Which pressure puts the mean nearest-neighbour distance of V2GeSn (Pmmm) at 2.612 Å, allowing 0.002 Å either way? Runs with PBEsol in Quantum ESPRESSO 7.5 provide the answer. Runs were possible at a fixed set of values, namely 0, 4, 8 and 12 GPa.

The first run, at 0 GPa, gives 2.629 Å. So far the value is too high. Physics tells us that pressure usually brings the atoms closer together. That points the search toward 8 GPa. The run there gives 2.595 Å.

Drawing a straight line through the last two results points to about 4.0 GPa. The closest setting we can use is 4 GPa. It gives 2.611 Å. That is within the tolerance, so the search ends here.